The search covers 12 crystals of three elements. Goal: a mean nearest-neighbour distance of 1.5563 Å, within 0.0400 Å. Each candidate is run separately with BLYP in the unnamed code.

Already at hand is the mean atomic mass of every candidate:

| candidate | structure | mean atomic mass (u) |
|---|---|---|
| KTaO3 | cubic perovskite | 54 |
| GaPO4 | I-4 | 27 |
| MgSiO3 | R-3 | 20 |
| BPO4 | I-4 | 18 |
| AlPO4 | I-4 | 20 |
| Hf3SnO8 | P-43m | 65 |
| ZrHf3O8 | P-42m | 63 |
| Al2AsN | Cm | 36 |
| Ga3As2P | Imm2 | 65 |
| Li9Bi2Sb | Immm | 50 |
| In3As2P | Imm2 | 88 |
| LaAgO2 | P6_3/mmc | 70 |

In earlier results on crystals of three elements, mean atomic masses and mean nearest-neighbour distances mostly rise together: a higher mean atomic mass, a larger mean nearest-neighbour distance. That guides the choice.

To begin, Hf3SnO8 was calculated. It gives 2.0926 Å.

Above target, so GaPO4 is chosen for its lower mean atomic mass of 27 u. It yields 1.6019 Å.

The last result is above the target, so the search moves to a lower mean atomic mass. AlPO4, with 20 u, gives 1.5776 Å.

The search ends with AlPO4, at 1.5776 Å, after three runs.